The search covers 14 crystals of space group Cm that contain arsenic. The goal is a formation energy within 0.0100 eV/atom of -0.4011 eV/atom, computed with WC in SIESTA for one candidate after another. The table lists the volume per atom of each candidate, taken from earlier calculations.

| candidate | volume per atom (Å³) |
|---|---|
| Al3Ga3As2P4 | 21.4 |
| Ga6Sb5As | 28.1 |
| GaAlAs2 | 23.2 |
| Ga5InSb3AsP2 | 25.9 |
| Al2Ga3InAs2N4 | 15.1 |
| GaIn5Sb2As3P | 29.2 |
| AlGa7Sb3As5 | 25.4 |
| Al3Ga2InAs5P | 23.7 |
| Al2Ga3InAs4N2 | 19.1 |
| Al6SbAs4P | 23.8 |
| Al5SbAs3P | 23.8 |
| Al5Sb2As2P | 25.0 |
| Mg4In8Sb3As | 25.5 |
| Ga5InAs5P | 23.6 |

The choice follows a trend from earlier results for crystals of space group Cm that contain arsenic: where the volume per atom is larger, the formation energy is mostly higher as well.

We begin with Al5Sb2As2P. Its formation energy comes out as -0.3426 eV/atom. To bring the value down, the next choice has a smaller volume per atom: Ga5InAs5P, with 23.6 Å³, giving -0.3033 eV/atom. Contrary to what its volume per atom suggests, the value for Ga5InAs5P moved away from the target. Factors other than the volume per atom matter, and the search goes on. Since the value exceeds the target, we pick Al3Ga3As2P4, with a smaller volume per atom of 21.4 Å³. Its result is -0.4645 eV/atom. The last two results, joined by a straight line, point to a volume per atom of roughly 22.3 Å³. Among those left, GaAlAs2 is closest at 23.2 Å³, and its result is -0.3991 eV/atom. This is the crystal the search was looking for. It took four runs.